# Finding the share of Si replaced by As at which Si3Pb (R3m) reaches a given lattice parameter c

Using VASP and PBEsol, we sought the share of Si replaced by As at which the lattice parameter c of Si3Pb (R3m) comes to 20.24 Å, with a tolerance of 0.01 Å. No setting other than 0, 4.76, 8.33 and 16.67 % can be run.

At 16.67 %, the starting value is 21.37 Å. Since the first run was already at an end of the range and came out too high, all remaining settings lie on one side. 8.33 % is next and gives 20.41 Å. Still short of the target after the last step, we go further to 4.76 %, which yields 20.28 Å. The last step went the right way but not far enough, so the next run is at 0 %. It gives 20.25 Å. This lies close enough to the target of 20.24 Å, and the search is complete after four runs.

Every run, listed in the order it was made:

| share replaced (%) | c (Å) |
|---|---|
| 16.67 | 21.37 |
| 8.33 | 20.41 |
| 4.76 | 20.28 |
| 0 | 20.25 |